Out of 11 crystals that contain indium, the goal is one with a mean nearest-neighbour distance of 2.706 Å, within 0.030 Å. Candidates are calculated one after another with revPBE+D3(BJ) in CP2K.

The mean atomic mass is already known for every candidate, as listed below.

```
candidate,structure,mean atomic mass (u)
AlIn6P7,R3m,66.6
GaIn2Sb2As,Cm,103.0
Ga4InAs3P2,R3m,68.0
AlInO3,R32,38.0
AlInO3,P6_3/mmc,38.0
AlGa2InAsP3,Pm,56.1
In2PBr,Pmn2_1,85.1
Rb2InAgBr5Cl,I4mm,82.9
Al2InSb2As,P3m1,81.2
GaInP2,P-4m2,61.6
InAlSb2,P-4m2,96.3
```

Looking at earlier results for crystals that contain indium, the ones with a higher mean atomic mass mostly show a larger mean nearest-neighbour distance, so the mean atomic mass serves as a guide in the choice. For AlInO3 (R32), the first one tried, the mean nearest-neighbour distance is 1.976 Å. That is too low, so the next candidate should have a higher mean atomic mass: InAlSb2, with 96.3 u. It gives 2.697 Å. So this crystal is the one, found after two runs.